Reaching a target density of states near the Fermi level in TaAl3 (I4/mmm) by varying the thickness of a film with (100) faces

We want the thickness of a film with (100) faces at which TaAl3 (I4/mmm) has a density of states near the Fermi level of 0.60 states/eV per atom. A deviation of up to 0.03 states/eV per atom is acceptable. The calculations use PBE in VASP 6.6.1. Only the settings 3.9, 5.8, 7.7 and 9.7 Å are open to us.

The starting point is 7.7 Å. There the value is 0.52 states/eV per atom. Too low so far. We cannot yet tell which way to move. The second run, at 3.9 Å, yields 1.02 states/eV per atom.

One result at 3.9 Å and one at 7.7 Å enclose the target. The next setting, 5.8 Å, lies in between. It yields 0.60 states/eV per atom. That result is close enough to the target of 0.60 states/eV per atom. The search stops here.